Among 12 crystals with the Heusler structure, a crystal with a density of 8.1 g/cm³, within 0.2 g/cm³, is sought. Candidates are calculated one after the other with LDA in GPAW. Known values of the mean atomic mass are available for every candidate, as listed here.

| candidate | mean atomic mass (u) |
|---|---|
| LiCu2Ge | 51.67 |
| Ru2SiAs | 76.29 |
| CuAg2Sn | 99.50 |
| HfZnCu2 | 92.74 |
| TiAlCu2 | 50.49 |
| AlGaNi2 | 53.52 |
| LuPd2Sn | 126.63 |
| ZrZnAg2 | 93.09 |
| Al2NiRu | 53.43 |
| NbWMo2 | 117.16 |
| TiAlAu2 | 117.20 |
| HfPt2Sn | 171.84 |

In choosing candidates, use is made of earlier results for crystals with the Heusler structure, in which a higher density was mostly found where the mean atomic mass was higher.

A first calculation was made for Al2NiRu, giving 7.3 g/cm³. Since the result was too low, Ru2SiAs was chosen next for its higher mean atomic mass of 76.29 u. A value of 9.7 g/cm³ was obtained. The linear estimate based on the last two results is a mean atomic mass of about 61.05 u. Since AlGaNi2, with 53.52 u, comes nearest among the remaining candidates, it was chosen, and 7.8 g/cm³ was found. At this stage the search is considered complete, with no crystal found. The results so far, read together with the search rule, point to a mean atomic mass between 53.52 u and 76.29 u. No untried candidate is located in that range. Of all the results, the one for AlGaNi2 came closest, at 7.8 g/cm³. The total effort amounted to three runs.